Calculations with G0W0@PBE in VASP were used to find which of 11 crystals of three elements has a band gap of 3.110 eV, within 0.200 eV. We calculated one candidate at a time. Structural relaxation was carried out earlier with a separate method, PBE. The candidates and their known mean atomic mass are listed below.

| candidate | structure | mean atomic mass (u) |
|---|---|---|
| Zn2TeSe | P-4m2 | 84.3 |
| Y3ScO6 | R3 | 40.8 |
| GaAgO2 | P6_3/mmc | 52.4 |
| SnCO4 | I-4 | 32.5 |
| Li2BrCl | R-3m | 32.3 |
| Al4AsP3 | Amm2 | 34.5 |
| Mg2PI | P3m1 | 51.6 |
| B3P2N | Cmc2_1 | 18.1 |
| MgZn3O4 | I-42m | 35.6 |
| Na3BrO | Pm-3m | 33.0 |
| GaAl3N4 | P-43m | 25.8 |

In earlier results for crystals of three elements, crystals whose mean atomic mass is higher mostly have a smaller band gap. We rely on this trend when selecting candidates. Y3ScO6 was calculated first and gave a band gap of 6.194 eV. The value was too high. The next candidate, GaAgO2, has a higher mean atomic mass of 52.4 u, and it gave 1.656 eV. The last two results define a straight line that reaches the target at a mean atomic mass of about 48.7 u. The nearest remaining candidate, Mg2PI with 51.6 u, gave 2.999 eV. It is therefore the crystal that was looked for. The search required three runs.